# Matching the volume per atom of HfZn2GeO6 (R3) to a target value through the biaxial strain in the (0001) plane

The aim is a volume per atom of 10.841 Å³ for HfZn2GeO6 (R3), within 0.010 Å³. The biaxial strain in the (0001) plane required is searched for with PBEsol in Quantum ESPRESSO. Calculations are available for -0.8, 0, +0.8 and +1.6 % only.

The first calculation, at 0 %, results in 10.649 Å³. The result is too low, and stretching a crystal usually gives it more volume. The next setting is therefore +1.6 %, for which 10.840 Å³ is obtained. This is within the tolerance, and the search is ended.